## Selection of a crystal with a target effective electron mass from crystals of three elements

An effective electron mass of 0.97 mₑ, within 0.03 mₑ, is the target of this search among 9 crystals of three elements. For each candidate, the effective electron mass is obtained from a separate rev-vdW-DF2 calculation in CP2K 2026.2. The geometries are those obtained from an earlier relaxation with PBE.

The following table lists the minimum direct gap of every candidate, as known from earlier calculations.

| candidate | minimum direct gap (eV) |
|---|---|
| Sc4InN5 (Immm) | 0.80 |
| SiGe3O8 (C2/m) | 1.85 |
| ZnGeN2 (Pna2_1) | 1.70 |
| SiSnC2 (I-42d) | 1.45 |
| HfSi5N8 (Pm) | 2.95 |
| HfSi4C5 (R3m) | 1.48 |
| Sc2Si2O7 (C2/m) | 4.45 |
| Y2Si2O7 (C2/m) | 4.71 |
| YAl5N6 (C2/m) | 1.87 |

In earlier results for crystals of three elements, the effective electron mass is mostly larger when the minimum direct gap is larger. The selection of candidates is based on this. As the first candidate, YAl5N6 is calculated, and its effective electron mass comes out as 0.38 mₑ. This result is below the target, so a crystal with a larger minimum direct gap is taken next: HfSi5N8, whose minimum direct gap is 2.95 eV. It gives 0.97 mₑ. The search ends here, since this crystal reaches the target of 0.97 mₑ within the tolerance after two runs.